# Screening films that contain copper for a target surface energy

Using SevenNet-l3i5+D3(BJ) in SevenNet, we calculate the surface energy of 9 films that contain copper one by one until one reaches 0.77 J/m² within 0.02 J/m². The following table collects the mean nearest-neighbour distance of the candidates, taken from earlier calculations.

```
candidate	crystal structure	film	mean nearest-neighbour distance (Å)
CuScO2(11-20)	P6_3/mmc	4.8 Å	1.883
InCuSe2(110)	I-42d	8.3 Å	2.424
CuInS2(110)	I-42d	5.9 Å	2.287
LaCuSeO(100)	P4/nmm	4.0 Å	2.358
AlInCu2O4(010)	C2/m	6.0 Å	1.864
Cs2NbCuSe4(100)	Fddd	4.3 Å	2.683
AlCuNCl(11-20)	P3m1	4.9 Å	1.935
InCuO2(11-20)	P6_3/mmc	6.6 Å	1.905
Cu2O(111)	Pn-3m	9.8 Å	1.835
```

Among films that contain copper, a larger mean nearest-neighbour distance mostly goes with a lower surface energy, according to earlier results. The search uses this to pick the next candidate. We begin with CuScO2(11-20), which gives 1.41 J/m². Since the value lies above the target, we choose a larger mean nearest-neighbour distance and calculate Cs2NbCuSe4(100) (2.683 Å), which gives 0.77 J/m². This crystal meets 0.77 J/m², and the search concludes.